Setting the electronic permittivity of CaC2 (I4/mmm) by varying the pressure

The aim is an electronic permittivity of 4.52 for CaC2 (I4/mmm), within 0.02. The pressure required is searched for with PBEsol in VASP. No settings other than 0, 2, 4, 6 and 8 GPa were considered in the runs.

At 4 GPa, the first run yields 4.41. Too low a value is obtained, so a second run is made at 8 GPa to establish the direction. The result is 4.64. The target is estimated at about 5.9 GPa by a straight line through the last two points. A run at 6 GPa, the nearest available setting, gives 4.52. The target is thus met within the tolerance after three runs.